The aim here is to find the biaxial strain in the (100) plane at which the volume per atom of Mo2S3 (P2_1/m) reaches 16.131 Å³, to within 0.050 Å³. This was done with calculations using PBE in GPAW 26.7.0. Because the available runs cover just -2.4, -1.2, 0, +1.2 and +2.4 %, the question can only be answered to the resolution of these settings.

A first run was made at 0 %, and the result is 16.681 Å³.

It is known that stretching a crystal usually gives it more volume. As the result up to this point was too high, this pointed towards -1.2 %, which gave 16.412 Å³.

The last two runs, joined by a straight line, point to about -2.5 %. At -2.4 %, the closest setting to that, the value is 16.157 Å³.

As this falls within the tolerance, no further runs were needed.